Using r2SCAN in the unnamed code, we look for the biaxial strain in the (0001) plane that gives Au3Pt2 (R-3m) an in-plane stress of -6.21 GPa, within 0.50 GPa. Calculations are available only at the following settings: -2, -1, +1 and +2 %.

The search starts at +1 %, where the calculation gives 2.37 GPa. The value so far is too high. Since more stretching needs more tensile stress, the next setting lies on the side that corrects this, and it is -2 %. It gives -6.54 GPa. This lies within the tolerance of the target, so the search ends after two runs.